Question: at which biaxial strain in the (0001) plane does the maximum zone-centre phonon frequency without LO shift of In2SeS (R3m) come to 250.90 cm⁻¹, within 0.80 cm⁻¹? I answer it with PBE+D3(BJ) calculations in VASP. Only -0.75, 0, +0.75 and +1.5 % can be computed, so I stay with those.

The first run, at +0.75 %, gives 256.23 cm⁻¹. That is above the target. I cannot yet tell the direction, so I run 0 % as well. Result: 261.38 cm⁻¹. Drawing a straight line through the last two results, I expect the target at about +1.53 %. At +1.5 %, the nearest setting, the result is 251.04 cm⁻¹. This result is within the tolerance, so no further runs are needed.